Our goal here: a volume per atom of 20.842 Å³ for TiPtSe4 (P2/m), within 0.100 Å³, by choosing the right pressure. All runs are done with r2SCAN+D3(BJ) in GPAW 26.7.0. Calculations are limited to this set: 0, 2, 4 and 8 GPa.

Our starting point is 0 GPa, with a result of 21.843 Å³. We know that pressure lowers the volume per atom. With the current value too high, that points towards 2 GPa, and the run there gives 20.773 Å³. That falls within the tolerance, so the search is finished.